Exercise: at which thickness of a film with (110) faces does the ionisation energy of BaSe (rock salt) reach 4.052 eV, within 0.003 eV? We answer this with calculations using r2SCAN in VASP. The crystal structures were relaxed beforehand with PBE. The runs can be done at 4.7, 9.4, 14.1 and 18.9 Å. No other settings are possible.

Start with 9.4 Å. The calculation returns 4.131 eV. This is too high. One run does not show which way to go. So a second run is made at 18.9 Å. It gives 4.054 eV. This value is close enough to the target of 4.052 eV. The search stops here.